## Which of the films that contain sulfur has the wanted ionisation energy

I wanted one of 14 films that contain sulfur with an ionisation energy of 5.037 eV, within 0.080 eV. The candidates were calculated one by one with LDA in VASP 6.6.1. The structures themselves come from an earlier relaxation with PBEsol, not with the method used here.

The table below lists the band gap of each candidate, as known from earlier calculations.

| candidate | crystal structure | film | band gap (eV) |
|---|---|---|---|
| Ge2TeS(010) | Cm | 9.9 Å | 0.544 |
| Pb5SeS4(010) | Immm | 5.9 Å | 1.304 |
| InS(001) | Pnnm | 7.9 Å | 1.164 |
| Hg2TeS(11-20) | P3m1 | 8.8 Å | 0.788 |
| Cd5Se2S3(11-20) | R3m | 8.4 Å | 1.437 |
| GeSnTeS(11-20) | R3m | 6.2 Å | 0.355 |
| Si3SO5(110) | – | 11 Å, S at the surface | 2.841 |
| K3Na2Bi5S10(11-20) | – | 10 Å, Na at the surface | 1.035 |
| Ir2SbAsS2(001) | P2_1 | 11.8 Å | 0.350 |
| Zn2SeS(11-20) | P3m1 | 5.8 Å | 2.433 |
| SrCu2S2(101) | I4/mmm | 10.7 Å | 0.627 |
| Pb2SeS(11-20) | P3m1 | 4.2 Å | 1.201 |
| AlAgSeS(010) | Cc | 12.2 Å | 1.641 |
| AlPS4(100) | I-4 | 11.1 Å | 1.846 |

Among films that contain sulfur, the earlier data show band gap and ionisation energy mostly rising together: a larger band gap usually means a higher ionisation energy. The choice of candidates follows that.

The first candidate is SrCu2S2(101), and its ionisation energy comes out at 4.720 eV.

The value falls short, so the search moves to a larger band gap. K3Na2Bi5S10(11-20), with 1.035 eV, comes out at 5.018 eV.

This one meets the target of 5.037 eV, so the search ends here after two runs.